Searching films that contain gold for a chosen maximum atomic spin moment

So here's the problem: of 13 films that contain gold, which one has a maximum atomic spin moment of 3.85 μB, to within 0.10 μB? We'll compute the maximum atomic spin moment one candidate at a time, with PBEsol in Quantum ESPRESSO. Earlier calculations give us the density of states near the Fermi level for each candidate. They are collected here:

```json
[
  {"candidate": "CoAu(111)", "crystal structure": "–", "film": "8 Å, Au at the surface", "DOS within 0.2 eV of the Fermi level (states/eV per atom)": 0.40},
  {"candidate": "Ni3AuPd(100)", "crystal structure": "–", "film": "7 Å, Au at the surface", "DOS within 0.2 eV of the Fermi level (states/eV per atom)": 1.66},
  {"candidate": "MnAu4(110)", "crystal structure": "I4/m", "film": "13.7 Å", "DOS within 0.2 eV of the Fermi level (states/eV per atom)": 0.38},
  {"candidate": "NiAgAu(0001)", "crystal structure": "–", "film": "14 Å, Ni at the surface", "DOS within 0.2 eV of the Fermi level (states/eV per atom)": 1.29},
  {"candidate": "Ni2Au(111)", "crystal structure": "–", "film": "7 Å, Ni at the surface", "DOS within 0.2 eV of the Fermi level (states/eV per atom)": 2.19},
  {"candidate": "InCo2Au(100)", "crystal structure": "–", "film": "7 Å, Co at the surface", "DOS within 0.2 eV of the Fermi level (states/eV per atom)": 1.59},
  {"candidate": "TiAu2(001)", "crystal structure": "I4/mmm", "film": "8.5 Å", "DOS within 0.2 eV of the Fermi level (states/eV per atom)": 1.12},
  {"candidate": "NiAu(001)", "crystal structure": "C2/m", "film": "8.6 Å", "DOS within 0.2 eV of the Fermi level (states/eV per atom)": 1.30},
  {"candidate": "NiAu3Pd2(11-20)", "crystal structure": "–", "film": "8 Å, Ni at the surface", "DOS within 0.2 eV of the Fermi level (states/eV per atom)": 0.90},
  {"candidate": "Fe2CoAu(110)", "crystal structure": "Pmmm", "film": "8.5 Å", "DOS within 0.2 eV of the Fermi level (states/eV per atom)": 0.97},
  {"candidate": "BaMnAu2(110)", "crystal structure": "P4/mmm", "film": "7.3 Å", "DOS within 0.2 eV of the Fermi level (states/eV per atom)": 0.65},
  {"candidate": "Fe2Au(111)", "crystal structure": "–", "film": "7 Å, Fe at the surface", "DOS within 0.2 eV of the Fermi level (states/eV per atom)": 1.52},
  {"candidate": "Mn3AuPd2(010)", "crystal structure": "Cmmm", "film": "6.0 Å", "DOS within 0.2 eV of the Fermi level (states/eV per atom)": 0.59}
]
```

Among films that contain gold, a higher density of states near the Fermi level has mostly gone with a smaller maximum atomic spin moment in earlier results, so we can use the density of states near the Fermi level as a guide.

For the first run we take NiAu(001) and get 0.56 μB. Too low. We go to a lower density of states near the Fermi level and take CoAu(111), whose density of states near the Fermi level is 0.40 states/eV per atom. That gives 1.73 μB. We're under the target, so the next candidate should have a lower density of states near the Fermi level. MnAu4(110) has 0.38 states/eV per atom, and it comes out at 3.97 μB. We've now done three runs, and it's worth stepping back. The pattern in the results, together with the search rule, points to a density of states near the Fermi level between 0.38 states/eV per atom and 0.40 states/eV per atom. When we check the candidates we haven't run yet, none of them has a value there. So we stop here without a match, and the closest result remains 3.97 μB for MnAu4(110).